### Tuning the band gap of GaSb (zinc blende) by biaxial strain in the (001) plane

Using the unnamed code with r2SCAN, we searched for the biaxial strain in the (001) plane that brought the band gap of GaSb (zinc blende) to 0.42 eV, within a tolerance of 0.01 eV. Only the settings -2, -1, 0 and +1 % were available for the calculations.

The first run, at +1 %, gave 0.25 eV. With the first result too low at an end of the available range, all remaining candidates lay on a single side. 0 % was tried next and gave 0.41 eV. The result was accordingly accepted as matching the target of 0.42 eV, and the search was stopped.